The question was which of 11 crystals of space group Cm would give a formation energy of −0.32 eV/atom, with a tolerance of 0.03 eV/atom. Candidates were calculated one after the other with r2SCAN+D4 in VASP. We started from the volume per atom of the candidates, which earlier calculations had already provided, as given below.

| candidate | volume per atom (Å³) |
|---|---|
| Al4PN3 | 12.454 |
| GaSb3Te2S4 | 26.401 |
| Al4AsN3 | 12.877 |
| Si2TeS3 | 28.114 |
| MgCd2Te2Se | 32.030 |
| Al5InAs5P | 23.036 |
| GaSb3Te2Se2S2 | 27.560 |
| Al4SbN3 | 14.659 |
| Al5GaAs5P | 22.205 |
| Al5SbAs5P | 23.315 |
| Si2Te3S | 33.509 |

The choice of the next candidate followed earlier results for crystals of space group Cm, in which a larger volume per atom was mostly accompanied by a higher formation energy.

Al4SbN3 was taken first, and its formation energy came out at −0.84 eV/atom.

The result was below the target, and we moved to a larger volume per atom with GaSb3Te2S4 (26.401 Å³), which gave −0.30 eV/atom.

This was the crystal we had been looking for, and the search ended there.